Calculations with PET-MAD-S 1.6 in UPET are used to find which of 11 crystals that contain tantalum has an elastic constant C11 of 303.73 GPa, within 20.00 GPa. They are made for one candidate at a time. We begin from the formation energy of the candidates, available from earlier calculations and listed below.

```
candidate,formation energy (eV/atom)
TaNb3 (Fm-3m),0.00
Ta2NbSiC4 (P3m1),-0.11
Hf3TaC4 (Pm-3m),-1.04
TaV2N3 (P-6m2),-1.34
ZrTaNb4N6 (P3m1),-1.43
TiTa2NbN4 (R3m),-1.30
Ta7Ir (Pm-3),-0.24
Ta3NbC2 (P3m1),-0.70
TaC (rock salt),-0.73
TaRe3Te4S4 (R3m),-0.58
TiTa2Si2 (P4/mbm),-0.72
```

For crystals that contain tantalum, previous results indicate that the formation energy and the elastic constant C11 tend to move in opposite directions, those with a higher formation energy mostly having a lower elastic constant C11. We use this to pick candidates. The first candidate is Ta3NbC2, whose elastic constant C11 comes out as 413.16 GPa. Since the value is too high, the next candidate is Ta7Ir, with a higher formation energy of -0.24 eV/atom. Its result is 299.72 GPa. With this, the crystal that matches the target of 303.73 GPa has been found.